Which of 13 crystals that contain aluminium has an effective hole mass of 0.656 mₑ, within 0.020 mₑ? We calculate the effective hole mass for one candidate at a time, using WC in FLEUR. Before these calculations, the structures had been relaxed with a different method, PBE.

The table below lists the minimum direct gap of each candidate. These values come from earlier calculations.

\begin{tabular}{lr}
\hline
candidate & minimum direct gap (eV) \\
\hline
Al4AsP3 (Amm2) & 1.35 \\
Al2BAs2P (Imm2) & 0.59 \\
YAlN2 (I4\_1/amd) & 1.08 \\
AlIn2AsP2 (P3m1) & 0.69 \\
ScAl2GaN4 (P3m1) & 2.73 \\
AlGa3P4 (Cm) & 1.29 \\
YAlN2 (R-3m) & 2.06 \\
ScAl2GaN4 (P4mm) & 0.73 \\
AlN (wurtzite) & 3.98 \\
YAlO3 (cubic perovskite) & 3.39 \\
Al2GaInN4 (P3m1) & 1.01 \\
Al2PN (P-4m2) & 1.60 \\
Y2ScAlN4 (I4/mmm) & 0.40 \\
\hline
\end{tabular}

I used a trend from earlier results for crystals that contain aluminium. In these, a larger minimum direct gap mostly comes with a larger effective hole mass.

Our first candidate is Y2ScAlN4, with a calculated effective hole mass of 0.353 mₑ. This is too low. So we pick a crystal with a larger minimum direct gap: YAlN2 (R-3m), with 2.06 eV. It gives 0.476 mₑ. The value is too low, so the next crystal needs a larger minimum direct gap. We try YAlO3 (3.39 eV) and get 0.741 mₑ. Fitting a straight line to the last two results, we expect the target at a minimum direct gap of about 2.96 eV. The best match left is ScAl2GaN4 (P3m1), with 2.73 eV. This gives 0.651 mₑ. With 0.651 mₑ, ScAl2GaN4 (P3m1) meets the target. The search took four runs in total.